**Adjustment of share of O replaced by N to obtain a prescribed lattice parameter a for MgV2O6 (C2/m)**

It is to be determined at which share of O replaced by N the lattice parameter a of MgV2O6 (C2/m) reaches 10.101 Å, within 0.010 Å. This is answered by calculations with PBEsol in VASP. Runs are possible at the following settings only: 0, 5.56, 8.33 and 16.67 %.

The search is started at 8.33 %, where 10.055 Å is found.

This value is below the target. Since the direction of the required change cannot be inferred from a single run, a second run is made at 5.56 %, which gives 10.000 Å.

The value moved away from the target. The setting is therefore changed in the opposite direction, to 16.67 %, where 10.101 Å is obtained.

The search is complete after three runs: the setting 16.67 % gives 10.101 Å, which meets the target of 10.101 Å.

The table below lists each run described above, in the order of execution.

| share replaced (%) | a (Å) |
|---|---|
| 8.33 | 10.055 |
| 5.56 | 10.000 |
| 16.67 | 10.101 |